Target substitution energy: a search among point defects in crystals that contain boron

The task is to find a crystal with a substitution energy of 1.212 eV, within 0.200 eV, among 12 point defects in crystals that contain boron. Calculations run one by one with PBE in GPAW 26.7.0. The following table gives the change in volume per atom of each candidate. All values come from earlier calculations.

```
candidate,crystal structure,defect,change in volume (%)
GaBAs2,R3m,"Al-doped, cell of 28 atoms",-0.09
LaAl2Ru2B,P4/mmm,"Cu-doped, cell of 24 atoms",-0.12
LiBC,P6_3/mmc,"Ag-doped, cell of 54 atoms",2.16
Ta2VB6,R-3m,"Mo-doped, cell of 36 atoms",0.71
InBP2,P-4m2,"Ge-doped, cell of 32 atoms",-1.33
BP,I-4m2,"As-doped, +1.6% biaxial strain in the (001) plane, cell of 32 atoms",0.51
Zr2BC,R-3m,"Ta-doped, cell of 28 atoms",-1.42
MgFeB4,P6/mmm,"Li-doped, cell of 24 atoms",-0.86
TaB2,P6/mmm,"Nb-doped, +0.75% biaxial strain in the (0001) plane, cell of 24 atoms",-0.01
Co2B,I4/mcm,"Cl-doped, cell of 24 atoms",4.68
B4PN3,Cm,"Si-doped, cell of 32 atoms",4.90
BN,wurtzite,"C-doped, cell of 36 atoms",0.81
```

Known trend for point defects in crystals that contain boron: change in volume per atom and substitution energy mostly rise together. The choice of candidates follows this.

The first candidate is Li-doped MgFeB4. Its substitution energy comes out as −0.141 eV. The value is too low, so the search moves to a larger change in volume per atom. As-doped BP has 0.51 %, and its result is 0.823 eV. Linear estimate from the last two results: change in volume per atom of about 1.06 %. Nearest remaining candidate: C-doped BN, 0.81 %. Result: 4.179 eV. Too high. So the next pick has a smaller change in volume per atom. Mo-doped Ta2VB6, with 0.71 %, gives 1.257 eV. The target was 1.212 eV. This crystal meets it. No further candidates are needed.